Finding the biaxial strain in the (0001) plane that gives CoNiSi4 (R-3m) a target density

The task is to find the biaxial strain in the (0001) plane at which CoNiSi4 (R-3m) has a density of 4.97 g/cm³, within 0.01 g/cm³. Calculations with r2SCAN in VASP provide the answer. For this task, you pick your runs from -2, -1, 0, +1 and +2 % and from nothing else.

At -1 %, the first calculation yields 5.11 g/cm³.

So far the result is too high. We know that stretching a crystal usually lowers its density. This tells us which side to search, and the next run uses 0 %, which gives 5.04 g/cm³.

The last two runs, joined by a straight line, suggest about +1.0 %. The closest available choice is +1 %, and it yields 4.97 g/cm³.

This lies within the tolerance, so the search stops.